A search was made for the pressure at which the lattice parameter c of BP (wurtzite) equals 5.1739 Å to within 0.0070 Å, using CHGNet 0.3.0 as implemented in the chgnet package. Calculations are available only at 0, 2, 4 and 8 GPa, so the search is confined to these settings.

The value obtained at 0 GPa, the starting point, is 5.2279 Å. It is known that pressure usually shortens the lattice parameters. As the result so far was too high, the search continued with 4 GPa, yielding 5.1718 Å. That result falls within the tolerance, which brought the search to an end. Exactly 5.1739 Å would correspond, by interpolation between the runs, to roughly 3.85 GPa.